Setting the isotopically pure lattice thermal conductivity at 300 K of AlN (wurtzite) by varying the pressure

The aim of this part is to find the pressure at which the isotopically pure lattice thermal conductivity at 300 K of AlN (wurtzite) reaches 344.25 W/(m K), to within 3.00 W/(m K), using PBEsol calculations in VASP. Only the settings 0, 1.5, 3, 4.5 and 6 GPa were available for the runs.

At 0 GPa, the first calculation gives 313.68 W/(m K).

A value below the target was obtained in the first run, which used a setting at one end of the range. The search is therefore continued on the one remaining side, with 3 GPa. The result is 342.82 W/(m K).

This is close enough to the target of 344.25 W/(m K), so the search ended after two runs.